## Locating a target band gap among crystals that contain chlorine

Using revPBE in SIESTA 5.4.2, candidates from 15 crystals that contain chlorine are calculated one after another to find a band gap of 1.73 eV, within 0.10 eV. For each candidate, the volume per atom is already known from earlier calculations:

| candidate | volume per atom (Å³) |
|---|---|
| CuCl (zinc blende) | 20.909 |
| Na2YAuCl6 (Fm-3m) | 30.537 |
| CsCl (CsCl type) | 37.807 |
| LaCuNCl (R3m) | 24.497 |
| InAgPCl (P3m1) | 28.610 |
| Sr2Cl2O (Cmmm) | 24.964 |
| LaCuPCl (R3m) | 33.549 |
| CuAgCl2 (P-4m2) | 24.416 |
| Ni4HCl (P2/m) | 12.848 |
| AgCl (zinc blende) | 28.630 |
| CoNiPCl (P3m1) | 16.456 |
| Ti4HCl (P2/m) | 14.774 |
| CuAg3Cl4 (P-43m) | 26.491 |
| LaCuSbCl (R3m) | 39.791 |
| LaCuAsCl (R3m) | 35.552 |

In earlier results for crystals that contain chlorine, the band gap is mostly larger where the volume per atom is larger. This is used to choose the next candidate.

A first calculation, for CuAg3Cl4, yields a band gap of 0.73 eV. This is too low, so a crystal with a larger volume per atom is next: Na2YAuCl6, with 30.537 Å³. It gives 2.20 eV. A straight line through the last two results puts the target at a volume per atom of about 29.243 Å³. Of those left, AgCl comes nearest (28.630 Å³), and it gives 1.66 eV. With this result, the crystal sought has been found.